This search looked for the biaxial strain in the (0001) plane that brought the density of MnCoGe (P6_3/mmc) to 8.284 g/cm³, with a tolerance of 0.020 g/cm³, using PET-OMat-S in UPET. Only the settings -2, -1, 0, +1 and +2 % were available for the runs.

The search began at 0 %, which gave 8.388 g/cm³. At this point the result was too high. It is known that stretching a crystal usually lowers its density. The search therefore moved to +2 %, which gave 8.172 g/cm³. Following a straight line through the last two points, the target was expected at about +1.0 %. The next run, at +1 %, gave 8.283 g/cm³. The tolerance was met at this point, and the search ended.